## Films with (010) faces: locating a target electron affinity

Problem: find one of 10 films with (010) faces with an electron affinity of 1.880 eV, allowing 0.100 eV. Calculations use RPBE in GPAW, one candidate at a time. These calculations start from structures relaxed with PBE. Earlier calculations give the following values of band gap for the candidates.

| candidate | crystal structure | film | band gap (eV) |
|---|---|---|---|
| Ge3TeSeS(010) | Cm | 8.0 Å | 0.986 |
| SiO2(010) | Cc | 4.4 Å | 5.880 |
| HfO2(010) | P2_1/c | 10.4 Å | 1.684 |
| ZnSiN2(010) | Pna2_1 | 9.5 Å | 2.470 |
| Ga3AsP2(010) | Imm2 | 17.8 Å | 1.056 |
| Al5GaAs4P2(010) | Cm | 6.0 Å | 0.366 |
| ZrHfO4(010) | Pmmn | 5.4 Å | 2.614 |
| Ge2Sn2Te3Se(010) | Cm | 4.3 Å | 0.849 |
| SnSiO4(010) | Cmmm | 13.0 Å | 1.460 |
| Al2Ga2AsP3(010) | Cm | 3.9 Å | 2.112 |

In earlier results for films with (010) faces, crystals with a larger band gap mostly have a smaller electron affinity. This rule, which applies to films with (010) faces, directs the search.

We begin with ZrHfO4(010) and obtain 2.119 eV.

This result is too high. A crystal with a larger band gap is tried next. That is SiO2(010), with a band gap of 5.880 eV. It gives 1.979 eV.

The search therefore ends with this crystal.